At which biaxial strain in the (001) plane does the volume per atom of ZnH8Br2N4 (C2/m) come to 10.30 Å³, within 0.02 Å³? Calculations with PBEsol in VASP answer this. The settings that can be run are -1, 0, +1 and +2 %, and nothing in between.

At 0 %, the first run gives 9.99 Å³. So far the result is too low, and it is known that stretching a crystal usually gives it more volume. The search therefore continues with +1 % and obtains 10.15 Å³. Taking a straight line through the last two points, the target falls at about +1.9 %. Running at the nearest setting, +2 %, gives 10.30 Å³. The target of 10.30 Å³ is now met within the tolerance, and the search is complete.